### Search among films with (11-20) faces for a target surface energy

Objective: identify which of 8 films with (11-20) faces has a surface energy of 0.792 J/m², within 0.070 J/m². The surface energy is calculated for one candidate at a time with PBEsol in GPAW 26.7.0.

The candidates and their mean nearest-neighbour distance, as obtained in earlier calculations:

```
candidate       crystal structure    film  mean nearest-neighbour distance (Å)
MgCdTe2(11-20)                R3m   6.9 Å                               2.7494
Ti2CO(11-20)                 R-3m   4.5 Å                               2.0709
Li2Si(11-20)                 R-3m   6.5 Å                               2.4739
ZnSiN2(11-20)                R-3m   8.5 Å                               1.8471
InAuSb2(11-20)               P3m1   4.3 Å                               2.6615
AuSn(11-20)             NiAs type   8.7 Å                               2.8009
Li4PCl(11-20)                R-3m  10.5 Å                               2.3996
VAlC2(11-20)                  R3m   4.9 Å                               1.8592
```

Among films with (11-20) faces, a larger mean nearest-neighbour distance has mostly gone with a lower surface energy in earlier results. The next candidate is chosen on this basis.

The first candidate is Ti2CO(11-20). Its surface energy is 2.954 J/m². To lower the result, AuSn(11-20) is chosen, whose mean nearest-neighbour distance is larger (2.8009 Å). Its value is 0.776 J/m². The value lies within the tolerance around the target of 0.792 J/m², so this crystal is the one sought.